Using rev-vdW-DF2 in VASP, we look for the strain along [1-100] under uniaxial stress that brings the minimum direct gap of W2TeS3 (P3m1) to 1.086 eV, within 0.006 eV. Calculations are available at -1, -0.5, 0, +0.5 and +1 % and at no other settings.

We start at 0 %. This gives 1.020 eV. We are below the target, but one run cannot tell us the direction. A second run at -0.5 % gives 1.051 eV. A linear estimate from the last two runs puts the target near -1.06 %. The nearest setting we can use is -1 %. It gives 1.084 eV. With this result close enough to 1.086 eV, the search ends after three runs.